Question: which of 12 crystals that contain cadmium has a band gap of 1.059 eV, within 0.100 eV? We calculate the band gap with WC in GPAW, one candidate at a time. All structures were first relaxed with r2SCAN. The calculations here then started from them. Each candidate with its mean atomic mass, which we already have:

| candidate | structure | mean atomic mass (u) |
|---|---|---|
| YCd | CsCl type | 100.66 |
| Ti3Cd2O8 | R-3m | 38.19 |
| AlGaCdS4 | I-4 | 48.19 |
| Mg3Zn3Cd2O8 | Cm | 38.87 |
| CdAl2O4 | spinel | 32.91 |
| InCdCuO3 | P3m1 | 56.46 |
| Al3GaCd2S8 | C2 | 45.14 |
| LiCdPtSn | F-43m | 108.28 |
| Mg2CdBi2 | P-3m1 | 115.80 |
| CdPbTeSe | P3m1 | 131.55 |
| Ga2CdS4 | I-4 | 54.30 |
| Al2CdS2O2 | Imma | 37.50 |

Earlier results on crystals that contain cadmium link the two properties. Where the mean atomic mass is higher, the band gap is mostly smaller, and this guides which candidate to try.

First candidate: Mg2CdBi2. Its band gap comes out at 0.000 eV. Below target. Next is YCd, with a lower mean atomic mass of 100.66 u. Result: 0.000 eV. Too low, so we go to a lower mean atomic mass: InCdCuO3 (56.46 u), which gives 0.000 eV. The result is below the target, so we move to a lower mean atomic mass. Al2CdS2O2 has 37.50 u and gives 1.056 eV. This crystal meets the condition, and the search ends here.